Mean nearest-neighbour distance of NiPdSi2 (P4mm) as a function of pressure

This section describes a search for the pressure that brings the mean nearest-neighbour distance of NiPdSi2 (P4mm) to 2.347 Å, within a tolerance of 0.001 Å. All runs used PET-MAD-S 1.6 in UPET. Runs could be performed only at 0, 1.5, 3 and 4.5 GPa.

At 0 GPa, the first calculation yields 2.361 Å. At this point the value is too high. It is known that pressure usually brings the atoms closer together. Following this, we chose 3 GPa, which gives 2.351 Å. The linear estimate based on the last two runs is about 4.2 GPa. At 4.5 GPa, the nearest setting available, the result is 2.347 Å. This value is close enough to the target of 2.347 Å, and no further runs are needed.

All of the runs described in this section are summarized below, in the sequence in which they were performed.

| pressure (GPa) | mean nearest-neighbour distance (Å) |
|---|---|
| 0 | 2.361 |
| 3 | 2.351 |
| 4.5 | 2.347 |